Which of 10 crystals that contain zinc has a mean nearest-neighbour distance of 2.0927 Å, within 0.0200 Å, is determined by calculating the mean nearest-neighbour distance of one candidate at a time with PET-OMAD-S+D3(BJ) in UPET.

The mean atomic mass of each candidate is already known and is listed below.

\begin{tabular}{lr}
\hline
candidate & mean atomic mass (u) \\
\hline
Zn2Cd4Se3S3 (P3m1) & 76.12 \\
Zn6TeSe3S2 (P3m1) & 68.41 \\
Zn5CdTe3Se3 (P3m1) & 88.25 \\
MgZnO2 (Cm) & 30.42 \\
ZnGeN2 (R-3m) & 41.51 \\
Mg5Zn3O8 (R3m) & 27.85 \\
BaSrZnMoO6 (F-43m) & 48.23 \\
Mg3Zn5O8 (Pm) & 32.99 \\
MgZn2CdS4 (Pm) & 49.46 \\
ZnHgTeSe (P3m1) & 118.14 \\
\hline
\end{tabular}

Among crystals that contain zinc, a higher mean atomic mass has in earlier results mostly gone with a larger mean nearest-neighbour distance, and the choice is made accordingly.

Zn5CdTe3Se3 is calculated first. Its mean nearest-neighbour distance is 2.4939 Å. With the value too high, the next choice is Mg3Zn5O8, whose mean atomic mass of 32.99 u is lower. The calculation gives 1.9570 Å. A linear estimate from the last two results puts the target near a mean atomic mass of 46.96 u. The nearest remaining candidate is BaSrZnMoO6 (48.23 u), which yields 2.1039 Å. This meets the target within the tolerance, and the crystal sought is thus identified.